The goal is to find the biaxial strain in the (001) plane at which the volume per atom for ZnCdSnO4 (Pmma) comes to 13.24 Å³, within 0.02 Å³. I ran SevenNet-0 calculations in SevenNet at several settings. The calculations can only be done at -1.6, -0.8, 0, +0.8 and +1.6 %. Any answer has to come from that set.

I started at 0 % and got 13.41 Å³. As the value is too high and stretching a crystal usually gives it more volume, the search shifts to -0.8 %. That run gave 13.33 Å³.

The linear estimate from the last two runs is about -1.70 %. I used the nearest available setting, -1.6 %, and got 13.24 Å³. This one is inside the tolerance, which ends the search.

All of the runs mentioned so far are collected here, oldest first:

```
strain (%)  volume per atom (Å³)
0                          13.41
-0.8                       13.33
-1.6                       13.24
```